This section searches for the biaxial strain in the (110) plane that brings the density of Cr3P (I-42m) to 6.95 g/cm³, to within 0.01 g/cm³, using PET-OMat-S calculations in UPET 0.3.1. Calculations can be run only at the settings -3, -2, -1 and 0 %, so the answer has to be taken from among these values.

A first run is made at 0 %. It gives 6.78 g/cm³. It is known that stretching a crystal usually lowers its density. As the value obtained so far is too low, the search moves to −1 %, and the result there is 6.86 g/cm³.

A linear estimate from the last two results places the target near −2.1 %, so the next run is at −2 %, the closest setting. It gives 6.94 g/cm³. This is within the tolerance of the target, so the search ends after three runs.